The minimum direct gap of crystals that contain oxygen: locating a chosen value

Here 9 crystals that contain oxygen are searched for a minimum direct gap of 2.78 eV, within 0.07 eV, with one candidate at a time calculated by rev-vdW-DF2 in VASP. Values of the mean nearest-neighbour distance for all candidates are available from earlier calculations and appear below.

| candidate | structure | mean nearest-neighbour distance (Å) |
|---|---|---|
| HgWTeO6 | P-42_1m | 1.9033 |
| CdSn3O4 | P3m1 | 2.1954 |
| K2TaNbO6 | R3m | 2.1243 |
| Bi2SeO5 | Aem2 | 1.9618 |
| WMo2O6 | P3m1 | 2.0411 |
| CdSnO2 | Imma | 2.2165 |
| AsPO4 | Pnma | 1.5954 |
| PbO | Pmn2_1 | 2.2499 |
| Zn2GeO3 | P3m1 | 2.0122 |

Among crystals that contain oxygen, a larger mean nearest-neighbour distance has mostly gone with a smaller minimum direct gap in earlier results, and this guides the search.

The first candidate is PbO, and its minimum direct gap comes out as 1.83 eV. With the result below the target, K2TaNbO6 is chosen for its smaller mean nearest-neighbour distance of 2.1243 Å. It gives 1.95 eV. Next, because the value is too low, comes Bi2SeO5, whose mean nearest-neighbour distance of 1.9618 Å is smaller. Its result is 2.81 eV. Since this is within the tolerance of the target value, this crystal is the one that was looked for, found after three runs.